This section determines the thickness of a film with (10-10) faces that gives NaHg2 (P6/mmm) a work function of 4.168 eV, within 0.006 eV, from LDA calculations in VASP. A preceding relaxation with PBE provides the crystal structures used here. The available settings are limited to 4.5, 9, 13.5 and 17.9 Å.

The first run, at 9 Å, gives 4.098 eV. Since one run alone does not reveal the direction and the value is too low, we try 13.5 Å next and obtain 4.151 eV. The direction is right but the step too small, so the next run uses 17.9 Å and gives 4.167 eV. This satisfies the tolerance, and the search concludes.